The goal is a minimum direct gap of 1.72 eV, to within 0.20 eV, among 17 crystals that contain lithium. Candidates are calculated one after another with HSE06 in VASP. Structures were relaxed beforehand with PBEsol.

The mean atomic mass of each candidate is already known:

```
candidate,structure,mean atomic mass (u)
LiCr4BiO8,I-4m2,39.42
Li7TaO6,R3,23.25
LiAsF6,R-3,24.48
LiAlH4,P-43m,6.33
Li2SbPO6,R-3,26.26
Li2VBiO6,R3,36.98
LiI,rock salt,66.92
BaLi2MgAsPO8,P3,29.24
LiLu4InS8,F-43m,77.01
LiIn2CuTe4,I-4,101.32
LiAuCl2,P4/mmm,68.70
KLiSe2,P6_3/mmc,51.00
LiAgSe3C,Cc,60.62
LiMgAs,half-Heusler,35.39
LiZnPSe4,I-4,59.88
CsLiSe,P4/nmm,72.94
LiAlSn,half-Heusler,50.88
```

In earlier results for crystals that contain lithium, mean atomic masses and minimum direct gaps mostly move in opposite directions: a higher mean atomic mass, a smaller minimum direct gap. The selection follows this trend.

The calculation for Li2VBiO6, the first candidate, yields 2.45 eV. The value exceeds the target, so the next candidate has a higher mean atomic mass. KLiSe2, at 51.00 u, gives 1.24 eV. A straight line through the last two results puts the target at a mean atomic mass of about 45.44 u. Nearest among the rest is LiAlSn (50.88 u), which gives 1.80 eV. This crystal is the one sought, and the search ends here.